The aim is to establish the share of Hf replaced by Ti for which the mean nearest-neighbour distance of HfSiC2 (P3m1) lies within 0.002 Å of 1.946 Å. To this end, runs at several settings were made with PBE in VASP. Only the settings 0, 33.3, 66.7 and 100 % are accessible to calculation.

The first run, at 0 %, gives 1.957 Å.

A value that is too high at the extreme setting used first confines the search to one side. Accordingly, the next run is made at 66.7 % and gives 1.936 Å.

A straight line through the last two runs reaches the target at about 35 %. The nearest available setting is 33.3 %, which gives 1.946 Å.

The deviation from the target is within the tolerance, and the search ends here.